Target density of Ge3SnTe4 (Pmmm) reached through the pressure

For Ge3SnTe4 (Pmmm), the pressure giving a density of 6.52 g/cm³ (within 0.01 g/cm³) is determined by a series of LDA runs in SIESTA. Calculations are available for 0, 0.5, 1 and 2 GPa only.

At 2 GPa, the first run yields 6.73 g/cm³. So far the value is too high. 1 GPa is tried next, since pressure raises the density. It gives 6.63 g/cm³.

Linear estimation from the last two results gives about −0.10 GPa. At 0 GPa, the nearest setting available, 6.52 g/cm³ is obtained. The target of 6.52 g/cm³ is met within the tolerance, and the search is stopped.